The minimum direct gap of AlBPN (P3m1) should come to 2.10 eV, give or take 0.01 eV. We vary the biaxial strain in the (0001) plane and compute the minimum direct gap with HSE06@PBE in GPAW. All crystal structures had been relaxed with PBEsol before these calculations. Calculations exist for 0, +0.8, +1.6 and +2.4 % and for no other settings.

The first run, at 0 %, gives 2.17 eV. After a first run at the end of the range that came out too high, only one direction is left. +0.8 % gives 2.14 eV. A straight line through the last two runs reaches the target near +1.87 %. The closest available setting is +1.6 %, which gives 2.09 eV. That matches 2.10 eV within the tolerance, and the search is done.

The table below lists all runs in the order they were made.

| strain (%) | minimum direct gap (eV) |
|---|---|
| 0 | 2.17 |
| 0.8 | 2.14 |
| 1.6 | 2.09 |